## Reaching a chosen strain normal to the plane in SiGe3 (P-4m2) by adjusting the biaxial strain in the (001) plane

Using VASP at the r2SCAN level, we search for the biaxial strain in the (001) plane that brings the strain normal to the plane of SiGe3 (P-4m2) to 0.947 % within 0.200 %. The accessible settings are limited to -3, -1.5, +1.5 and +3 %.

We start at +1.5 % and obtain −1.097 %.
At this stage the result is too low. It is known that a crystal that is stretched in a plane usually gets thinner across it. The search therefore moves to −3 %, which yields 2.061 %.
Linear estimation from the last two points suggests about −1.4 %, so −1.5 % is run next, yielding 1.008 %.
This lies within the tolerance of the target, so the search ends after three runs.

For reference, each run is given below in chronological order.

```
strain (%)  normal strain (%)
1.5                    −1.097
−3                      2.061
−1.5                    1.008
```